## Finding the biaxial strain in the (0001) plane that gives InS (P-6m2) a chosen maximum zone-centre phonon frequency without LO shift

The question is at which biaxial strain in the (0001) plane the maximum zone-centre phonon frequency without LO shift of InS (P-6m2) reaches 282 cm⁻¹, within 2 cm⁻¹. Calculations with PET-MAD-S 1.6+D3(BJ) in UPET 0.3.1 answer it. Runs are available only at the following settings: -1.5, 0, +1.5 and +3 %.

A first calculation at 0 % yields 304 cm⁻¹.

The target is lower. With one run only, the way to go is unclear. The next run is at −1.5 %. It gives 314 cm⁻¹.

A straight line through the last two runs reaches the target at about +3.3 %. The nearest available setting is +3 %. It gives 281 cm⁻¹.

This value counts as a match for the target of 282 cm⁻¹. The search ends here.